At which pressure does the lattice parameter c of Cu2HgSiS4 (I-42m) reach 10.0922 Å, within 0.0200 Å? We answer this with calculations using r2SCAN in VASP 6.6.1. For this question, the runs are limited to 0, 2, 4, 6 and 8 GPa. Other settings cannot be computed here.

The first run, at 0 GPa, gives 10.2712 Å.

The value so far is too high. Since pressure usually shortens the lattice parameters, the next run uses 4 GPa, and it gives 10.0820 Å.

This falls within the tolerance, so the search is finished.

Between the runs, the value should pass 10.0922 Å at about 3.78 GPa, if we interpolate.